My goal was an ionisation energy of 5.177 eV for CrGeTe3 (single layer), within 0.020 eV, by adjusting the biaxial strain in its plane. I did the calculations in VASP at the PBE level. The settings available to me are 0, +1, +2 and +4 %, and nothing in between.

The first calculation was at 0 %. It came out at 4.958 eV. The value from my first run was too low, and that run had used the last setting available in that direction. That left one side only, so I tried +1 % and got 5.080 eV. The last two runs, joined by a straight line, point to about +1.8 %. I went with +2 %, the closest I could do, which gave 5.191 eV. This meets the target of 5.177 eV within the tolerance, and I ended the search after three runs.